The aim was to find which of 14 films with (10-10) faces had an electron affinity of 3.37 eV, within 0.06 eV. The electron affinity was calculated for one candidate at a time with LDA in GPAW. The mean nearest-neighbour distance of each candidate was known from earlier calculations and is listed below.

| candidate | crystal structure | film | mean nearest-neighbour distance (Å) |
|---|---|---|---|
| AlN(10-10) | wurtzite | 5.4 Å | 1.785 |
| AlAs(10-10) | wurtzite | 6.9 Å | 2.389 |
| MgS(10-10) | wurtzite | 13.9 Å | 2.378 |
| InP(10-10) | wurtzite | 7.1 Å | 2.468 |
| Al4As3N(10-10) | – | 14 Å, N at the surface | 2.236 |
| CdSe(10-10) | – | 11 Å, Se at the surface | 2.552 |
| Cd3Te2S(10-10) | – | 12 Å, S at the surface | 2.613 |
| Cd3TeSe2(10-10) | – | 11 Å, Te at the surface | 2.601 |
| GeS2(10-10) | P3_221 | 11.5 Å | 2.212 |
| Cd3Se2S(10-10) | – | 11 Å, S at the surface | 2.499 |
| CdTe(10-10) | – | 12 Å, Te at the surface | 2.737 |
| AlP(10-10) | wurtzite | 16.7 Å | 2.325 |
| Al4SbAs3(10-10) | – | 14 Å, Sb at the surface | 2.449 |
| Cd3Te2Se(10-10) | – | 12 Å, Se at the surface | 2.663 |

Earlier data on films with (10-10) faces linked a larger mean nearest-neighbour distance with a larger electron affinity in most cases. This relation, limited to films with (10-10) faces, directed the search. First, GeS2(10-10) was calculated. Its electron affinity came out as 4.52 eV. Too high. A smaller mean nearest-neighbour distance was sought, and AlN(10-10), at 1.785 Å, gave 3.33 eV. This was the crystal sought, and the search for 3.37 eV ended after two runs.